### Matching a target effective electron mass within a set of crystals that contain chlorine

Among 11 crystals that contain chlorine, we look for one with an effective electron mass of 0.392 mₑ, within 0.020 mₑ, calculating the effective electron mass with TPSS in VASP for one candidate at a time. The following table collects the band gap for each candidate, as obtained in earlier calculations.

| candidate | structure | band gap (eV) |
|---|---|---|
| Cs2CdHgCl6 | Fm-3m | 0.68 |
| K2PtCl6 | Fm-3m | 2.07 |
| CsRbAgBiCl6 | F-43m | 1.93 |
| Ca2NCl | R-3m | 2.40 |
| NaLiCl2 | P4/mmm | 5.72 |
| CsRbAgSbCl6 | F-43m | 1.45 |
| Rb2AgSbCl6 | Fm-3m | 1.43 |
| Rb2AgBiCl6 | Fm-3m | 1.92 |
| Cs3SbAsCl9 | P3m1 | 2.65 |
| CsRbAgAsCl6 | F-43m | 1.34 |
| Na2SnCl6 | Fm-3m | 2.64 |

Among crystals that contain chlorine, a larger band gap has mostly gone together with a larger effective electron mass in earlier results. This trend guides which candidate we try next.

1. The first candidate is K2PtCl6, with an effective electron mass of 0.837 mₑ.
2. The value lies above the target, so we move to Cs2CdHgCl6, whose smaller band gap of 0.68 eV should help. It gives 0.199 mₑ.
3. A linear estimate from the two latest results points to a band gap around 1.10 eV, and CsRbAgAsCl6 (1.34 eV) is the nearest candidate still left. It gives 0.351 mₑ.
4. From a linear estimate based on the last two results, the target corresponds to a band gap near 1.52 eV. The closest remaining candidate is CsRbAgSbCl6 (1.45 eV), which yields 0.363 mₑ.
5. To bring the result up, we pick a crystal with a larger band gap, namely Rb2AgBiCl6 (1.92 eV), and obtain 0.379 mₑ.

This meets the target of 0.392 mₑ within the tolerance, so the search ends with this crystal.